I looked for the pressure that gives Si (P6_3/mmc) a lattice parameter c of 6.2445 Å, allowing 0.0070 Å either way. The calculations use PBEsol in ABINIT 10.8.3. The available runs cover 0, 2, 4 and 8 GPa and nothing in between.

Starting at 0 GPa, I obtain 6.3213 Å. At this point the value was too high, and it is known that pressure usually shortens the lattice parameters. Following that, I tried 2 GPa, which gave 6.2801 Å. A straight line through the last two runs reaches the target at about 3.7 GPa. The nearest setting available is 4 GPa, which gives 6.2425 Å. That is close enough, so no further runs were needed.

I list the runs below in the same order as I carried them out.

```
pressure (GPa)   c (Å)
0               6.3213
2               6.2801
4               6.2425
```